We wish to determine the share of Te replaced by Se that brings the mean nearest-neighbour distance of NaSc2AgTe4 (P4/mmm) to 2.93 Å, to within 0.01 Å. The calculations are made in VASP 6.6.1 with r2SCAN. In the present case, a calculation can be run at 0, 25, 50, 75 and 100 % only.

We begin at 100 % and obtain 2.74 Å. With the first run at an end of the range and its result too low, the remaining candidates lie on one side. 50 % is run next and gives 2.86 Å.

Assuming a straight line through the two most recent points, we expect the target at about 21 %. The run at 25 %, the nearest available setting, gives 2.93 Å. This lies within the tolerance, and we stop the search at this point.